For LaGa2Pt3 (P6/mmm), we look for the biaxial strain in the (0001) plane that gives a volume per atom of 18.83 Å³, to within 0.03 Å³. Each run is a MACE-MPA-0 calculation in MACE. We can carry out runs at 0, +1, +2 and +3 % and at no other settings.

We begin at 0 % and obtain 18.60 Å³. So far the value is too low. Physics gives a clear hint here: stretching a crystal usually gives it more volume. Following that hint, we move to +1 % and obtain 18.83 Å³. The search is finished, since this value is close enough to 18.83 Å³. It took two runs.